At which biaxial strain in the (001) plane does the strain normal to the plane of WO3 (P4/nmm) reach 0.70 %, within 0.10 %? This is determined by calculations with PBEsol in VASP 6.6.1. No settings other than -1.5, -0.75, +0.75 and +1.5 % were considered in the calculations.

The search is started at +0.75 %, where -0.59 % is obtained.

The next run used -0.75 %, which gave 0.69 %. This setting was chosen on the side indicated by physics, since a crystal that is stretched in a plane usually gets thinner across it and the preceding value was too low.

The deviation from the target is within the tolerance. The search was therefore closed.